# Locating a crystal of required volume per atom among crystals of space group C2 that contain sulfur

A crystal is sought among 15 crystals of space group C2 that contain sulfur whose volume per atom lies within 0.4 Å³ of 20.3 Å³. The candidates are calculated in turn with PET-OMAD-S, run in UPET 0.3.1.

The mean atomic mass of each candidate is already known and listed below.

<table>
<tr><th>candidate</th><th>mean atomic mass (u)</th></tr>
<tr><td>Ga4Cu2P2Se3S</td><td>61</td></tr>
<tr><td>Cd6TeSe3S2</td><td>92</td></tr>
<tr><td>Mg6TeSe3S2</td><td>48</td></tr>
<tr><td>Al3GaCd2S8</td><td>45</td></tr>
<tr><td>CdHgSnSe2S2</td><td>93</td></tr>
<tr><td>Ti2GaSeS2</td><td>51</td></tr>
<tr><td>SiGeSe2S2</td><td>54</td></tr>
<tr><td>AlGa3Ag4S8</td><td>58</td></tr>
<tr><td>Al2Ag2Se3S</td><td>67</td></tr>
<tr><td>SnPbSeS</td><td>109</td></tr>
<tr><td>Cd2SeS</td><td>84</td></tr>
<tr><td>In2Cu2Te3S</td><td>96</td></tr>
<tr><td>BeAg2SiS4</td><td>48</td></tr>
<tr><td>Li2In2Te3S</td><td>82</td></tr>
<tr><td>Ga4Cu2P2SeS3</td><td>54</td></tr>
</table>

Among crystals of space group C2 that contain sulfur, earlier results show a common trend: the higher the mean atomic mass, the larger the volume per atom, in most cases. This trend directs the search.

1. The search begins with Ti2GaSeS2, and the result is 16.1 Å³.
2. Since the value falls short of the target, we turn to a crystal with a higher mean atomic mass, Al2Ag2Se3S (67 u). Its result is 23.1 Å³.
3. The last two points, taken on a straight line, give about 61 u as the mean atomic mass for the target. The nearest remaining crystal is Ga4Cu2P2Se3S, at 61 u, and it yields 20.4 Å³.

Its result lies within the tolerance, so this is the crystal that was looked for.